At what pressure does the density of SnSe (GeS type) reach 7.9 g/cm³, to within 0.2 g/cm³? We answer this with calculations using PBE+D3(BJ) in the unnamed code. In this exercise the calculations can be carried out only at the settings 0, 1.8, 4.2, 9, 18, 30 and 45 GPa, so the answer must be chosen from among these values.

A first calculation at 0 GPa yields 6.2 g/cm³. At this stage the value is too low. It is known that pressure raises the density, and so the setting 4.2 GPa should bring the value closer to the target. The run gives 6.8 g/cm³. From a linear estimate through the last two runs, the target should lie near 11.9 GPa. The closest setting on offer is 9 GPa, which gives 7.3 g/cm³. The straight line through the two latest runs meets the target at about 14.8 GPa. Taking the nearest available setting, 18 GPa, we find 8.0 g/cm³. Since this is close enough to the target of 7.9 g/cm³, no further runs are needed.